Using biaxial strain in the (0001) plane to adjust the volume per atom of Li2TaNbS6 (R3)

The goal is a volume per atom of 19.1 Å³ for Li2TaNbS6 (R3), with a tolerance of 0.1 Å³. We vary the biaxial strain in the (0001) plane and calculate each case with PBE in the unnamed plane-wave code. Runs can only be made at -2, -1, 0, +1 and +2 %.

The first run, at 0 %, gives 19.5 Å³.

Here the result is too high. Since stretching a crystal usually gives it more volume, we can tell where to look rather than guess. The next run uses -2 %, and it yields 19.0 Å³.

We are now within the tolerance, and the search is complete.